The question here is which strain along [100] under uniaxial stress brings the volume per atom of La2Mn2Se2O3 (I4/mmm) to 18.664 Å³, with a tolerance of 0.008 Å³. The runs were done with MACE-MPA-0 in MACE. Only the settings -3, -2, -1 and 0 % are available for runs.

We start at -2 % and obtain 18.609 Å³. Our value is too low. It is known that stretching a crystal usually gives it more volume. Following that, we try -1 % and obtain 18.661 Å³. This result is close enough to 18.664 Å³, so we stop here.